The question: which of 10 crystals that contain aluminium has a volume per atom of 32.912 Å³, within 0.900 Å³? The volume per atom is calculated with r2SCAN in VASP, for one candidate at a time. The table below gives the known mean atomic mass of each candidate.

```json
[
  {"candidate": "Al2GaAs2P (I-4m2)", "mean atomic mass (u)": 50.8},
  {"candidate": "TiAlAgTe4 (I-4)", "mean atomic mass (u)": 99.0},
  {"candidate": "Al2In3Sb5 (C2)", "mean atomic mass (u)": 100.7},
  {"candidate": "AlGaCu2O4 (C2/m)", "mean atomic mass (u)": 36.0},
  {"candidate": "La2Al3BiO9 (P-3m1)", "mean atomic mass (u)": 47.4},
  {"candidate": "AlIn3N4 (Cm)", "mean atomic mass (u)": 53.4},
  {"candidate": "Al2Pb (I4/mmm)", "mean atomic mass (u)": 87.1},
  {"candidate": "Cs2AlGaS4 (C2)", "mean atomic mass (u)": 61.3},
  {"candidate": "Al2In4AsPN4 (Cm)", "mean atomic mass (u)": 56.3},
  {"candidate": "Y3Al3NiPd2 (P-6)", "mean atomic mass (u)": 68.8}
]
```

Earlier results for crystals that contain aluminium show a pattern. Those with a higher mean atomic mass mostly have a larger volume per atom. This guides our choice. Our first choice is Cs2AlGaS4. The calculation gives 31.363 Å³. The result is below the target. We move to Y3Al3NiPd2, with a higher mean atomic mass of 68.8 u. Its result is 19.315 Å³. Y3Al3NiPd2 does not follow the rule of thumb. Its result is further from the target. Other things besides the mean atomic mass matter, so we press on. A higher mean atomic mass should bring the value up. So we try Al2In3Sb5, at 100.7 u. The result is 32.746 Å³. So this crystal is the one sought. We stop here.